For PbTe (Cmcm), the share of Te replaced by Se is sought at which the volume per atom equals 28.657 Å³ to within 0.300 Å³. The runs are done with PBEsol in VASP 6.6.1. Runs are available only at 0, 12.5, 50, 75 and 100 %.

The run at 12.5 % comes first and gives 33.225 Å³. Since the value is too high and its trend unknown, the next run goes to 50 % and gives 31.443 Å³.

Continuing in the same direction, the next run at 75 % gives 29.979 Å³. A linear estimate points to roughly 98 %, so the next run is at the nearest setting, 100 %. It gives 28.730 Å³. This is within the tolerance. The search ends after four runs.